## Selecting from crystals that contain iridium by volume per atom

Our target is a volume per atom of 13.5 Å³, with a tolerance of 0.2 Å³, somewhere among 11 crystals that contain iridium. We calculate the candidates one by one with LDA in VASP 6.6.1. To guide the choice, here is the mean atomic mass of every candidate, known before the search.

| candidate | structure | mean atomic mass (u) |
|---|---|---|
| Co2IrSi6 | P-3m1 | 53.18 |
| Ir2W | Cmcm | 189.43 |
| Zr2Ir | I4/mcm | 124.89 |
| Mn4Co3IrSi4 | Pm | 58.43 |
| Ir3Ru7 | P-6m2 | 128.42 |
| Al2RhIr | Heusler | 87.27 |
| IrB2 | P6_3/mmc | 71.28 |
| CoNiIrSi6 | Imm2 | 53.15 |
| Al3Ga3Au2Ir2 | Pm | 106.85 |
| IrMoSi | half-Heusler | 105.42 |
| Ti2Co3Ir3 | R-3m | 106.15 |

For crystals that contain iridium, earlier results suggest that the volume per atom is mostly larger when the mean atomic mass is higher. The choice of candidates follows this trend.

First up is Ir2W, with a result of 14.3 Å³. Since the value is too high, we pick Ir3Ru7, whose mean atomic mass is lower at 128.42 u. The calculation gives 13.4 Å³. This crystal therefore meets the target of 13.5 Å³, and the search is complete after two runs.